Selection from films that contain germanium by ionisation energy

To identify which of 11 films that contain germanium has an ionisation energy of 7.32 eV, within 0.10 eV, candidates are calculated singly with PBE in Quantum ESPRESSO 7.5. The band gap of each candidate is known from earlier calculations and is listed below.

```
candidate        crystal structure             film  band gap (eV)
Si5Ge(100)                    Imm2  5.8 Å, H-capped            1.5
ZrGeO4(010)                 P2_1/m            3.7 Å            3.8
Li2WGeO6(11-20)                R-3            7.6 Å            2.0
Sc2GeTe3Se(010)               Imm2            5.9 Å            0.5
Si2GeC(11-20)                  R3m            3.6 Å            0.9
ZnGeO3(11-20)                  R3c            5.1 Å            1.4
GeSnO4(100)                 Pmn2_1            7.7 Å            0.4
SnGeSiC(11-20)                P3m1            7.5 Å            0.2
Cs2GeF6(110)                 Fm-3m           13.0 Å            5.8
Ge2BiSbTe5(010)                 Cm           12.3 Å            0.7
Si5Ge2C(100)                   I-4            5.3 Å            0.6
```

The choice of candidates follows a trend seen in earlier results for films that contain germanium, where a larger band gap mostly goes with a higher ionisation energy.

For Ge2BiSbTe5(010), the first candidate, the ionisation energy comes out as 4.72 eV. Since the value falls short of the target, a crystal with a larger band gap is chosen next. This is ZrGeO4(010), at 3.8 eV, which gives 7.65 eV. Since the value exceeds the target, a crystal with a smaller band gap is chosen next. This is Li2WGeO6(11-20), at 2.0 eV, which gives 7.31 eV. This lies inside the tolerance, which identifies this crystal as the one sought.